**Screening crystals that contain selenium by density**

Which of 16 crystals that contain selenium has a density of 5.3 g/cm³, to within 0.2 g/cm³? The density is calculated for one candidate at a time, with SevenNet-0+D3(BJ) in SevenNet 0.13.0.

The following table gives the known mean atomic mass for each candidate.

| candidate | structure | mean atomic mass (u) |
|---|---|---|
| ZnIn2Se4 | Ama2 | 87 |
| Zn4TeSeS2 | P3m1 | 67 |
| Al3Tl3TeSe5 | Cm | 101 |
| Mo2Se3S | P3m1 | 77 |
| InSe | P6_3/mmc | 97 |
| Zn5CdSe6 | Amm2 | 76 |
| P2Se3 | P2_1/c | 60 |
| HgCdSe2 | P3m1 | 118 |
| MgHg3Se4 | Pm | 118 |
| HfTiSe4 | P2_1 | 90 |
| Na2CeYSe4 | C2/m | 74 |
| Bi2Sb2Te3Se3 | Cm | 128 |
| Bi4TeSe5 | Cm | 136 |
| WSeS | P3m1 | 98 |
| W2SeS3 | Cm | 90 |
| MgSe | rock salt | 52 |

For crystals that contain selenium, previous calculations suggest that the mean atomic mass and the density tend to rise together. We choose the next candidate on that basis.

1. Our first candidate, Bi2Sb2Te3Se3, gives 7.1 g/cm³.
2. The result is above the target, so we move to a crystal with a lower mean atomic mass. We choose InSe (97 u), which gives 5.4 g/cm³.

The target of 5.3 g/cm³ is met within the tolerance, so this is the crystal we wanted.